We want to find the biaxial strain in the (001) plane at which SiC (I-4m2) has a density of 3.100 g/cm³, give or take 0.007 g/cm³. To find it, we run r2SCAN calculations in the unnamed code. The available settings are limited to -2, -1, 0, +1 and +2 %.

Our first try is at 0 %, which gives 3.123 g/cm³. Our current value is too high, and stretching a crystal usually lowers its density. The search therefore moves to +2 %, which gives 3.067 g/cm³. A straight line through the last two runs reaches the target at about +0.8 %. The nearest setting available is +1 %, which gives 3.096 g/cm³. The result is close enough to the target, so we are done after three runs.